## Finding the thickness of a film with (100) faces that gives SrBrF (P4/nmm) a set electron affinity

Task: find the thickness of a film with (100) faces at which the electron affinity of SrBrF (P4/nmm) reaches 1.51 eV within 0.02 eV, using revPBE calculations in GPAW. Each structure was first relaxed with PBEsol. Only the settings 4.2, 6.3, 8.4 and 10.5 Å are available for runs.

First, at 4.2 Å, the result is 2.02 eV. With the extreme setting the value is too high, which leaves settings on one side only. 6.3 Å comes next and gives 1.51 eV. The target of 1.51 eV is met within the tolerance, and the search stops here.